We look for a defect formation energy of 2.0 eV, within 0.2 eV, among 17 nitrogen interstitials. The defect formation energy is calculated with PBEsol in the unnamed plane-wave code, one candidate at a time. The table below lists the maximum shift of a host atom for every candidate, taken from earlier calculations.

```
candidate   crystal structure                            defect  max. shift of a host atom (Å)
ScInN2                     Cm  N interstitial, cell of 37 atoms                          0.470
Li2PNO2                Cmc2_1  N interstitial, cell of 49 atoms                          0.780
Al5GaAs3N3               P3m1  N interstitial, cell of 49 atoms                          0.426
ScIrAs                  P-62m  N interstitial, cell of 28 atoms                          0.351
Nb4CN2                  I-4m2  N interstitial, cell of 36 atoms                          0.040
Mo                        bcc  N interstitial, cell of 33 atoms                          0.360
ZrTiSi2                Pmn2_1  N interstitial, cell of 33 atoms                          0.152
MgHf2IN3               P4/mmm  N interstitial, cell of 29 atoms                          0.464
Ta4Nb4CN3                P3m1  N interstitial, cell of 49 atoms                          0.136
HC2N3                  Cmc2_1  N interstitial, cell of 49 atoms                          0.807
Al2GaInN4               P-42m  N interstitial, cell of 65 atoms                          0.759
Fe7Pt                   Im-3m  N interstitial, cell of 33 atoms                          0.315
Fe                        bcc  N interstitial, cell of 33 atoms                          0.330
TaCo6W                  P-6m2  N interstitial, cell of 25 atoms                          0.205
Pt                        fcc  N interstitial, cell of 28 atoms                          0.182
W2B                    I4/mcm  N interstitial, cell of 25 atoms                          0.298
BaGa6Ag                P4/mmm  N interstitial, cell of 33 atoms                          0.399
```

Earlier results for nitrogen interstitials show that those with a larger maximum shift of a host atom mostly have a higher defect formation energy. We use this to guide the choice.

We begin with the N interstitial in Nb4CN2 and get -1.8 eV.

We are below the target. So we look for a larger maximum shift of a host atom. The N interstitial in Al5GaAs3N3, at 0.426 Å, gives 2.0 eV.

Target met: the N interstitial in Al5GaAs3N3 comes out at 2.0 eV. In total we made two runs.